Locating the pressure at which Ti9Nb (P-6m2) reaches a target lattice parameter a

Search over pressure for Ti9Nb (P-6m2). Goal: lattice parameter a 2.7972 Å ± 0.0060 Å. Each run uses r2SCAN in VASP 6.6.1. Runs are available only at 0, 5, 10 and 20 GPa.

Run 1 at 0 GPa yields 2.9281 Å.

The value is too high. Since pressure usually shortens the lattice parameters, the next setting is 10 GPa, which gives 2.8564 Å.

A straight line through the last two runs reaches the target at about 18.3 GPa. The nearest available setting, 20 GPa, gives 2.8008 Å.

The target was 2.7972 Å. This result is within tolerance, and the search stops here.